Among 11 crystals that contain indium, which one has a mean nearest-neighbour distance close to 2.752 Å? We accept anything within 0.030 Å. Each run is a PBE calculation in Quantum ESPRESSO. We do know the mean atomic mass of every candidate. The table lists it:

| candidate | structure | mean atomic mass (u) |
|---|---|---|
| Y2GaInO6 | P-6m2 | 46 |
| VInO4 | Cmmm | 38 |
| Be3InAs2P | P-6m2 | 46 |
| Lu2InN3 | Immm | 84 |
| VInO4 | P2/c | 38 |
| ScGaIn2N4 | P3m1 | 50 |
| In2O3 | Pbca | 56 |
| Ca2TaInO6 | P4/mmm | 47 |
| In2SbAs | P3m1 | 107 |
| Li2InPd | F-43m | 59 |
| Sc3InN4 | Pm-3m | 38 |

We can lean on earlier results for crystals that contain indium. In those, the mean nearest-neighbour distance is mostly larger where the mean atomic mass is higher. So we pick candidates with that in mind.

Take VInO4 (P2/c) first. It gives 1.847 Å. Below target. We go to In2SbAs, with its higher mean atomic mass of 107 u, and get 2.732 Å. That result falls inside the tolerance. The search ends here with this crystal, after two runs.